We search for the pressure that brings the mean nearest-neighbour distance of Cs2AgBiBr6 (Fm-3m) to 2.91 Å ± 0.01 Å, using PBEsol in GPAW. The accessible settings are limited to 0, 1.5, 3 and 6 GPa.

Starting from 1.5 GPa gives 2.95 Å. The value so far is too high. Since pressure usually brings the atoms closer together, the next run uses 3 GPa, which gives 2.91 Å. That matches the target of 2.91 Å within the tolerance, and the search stops here.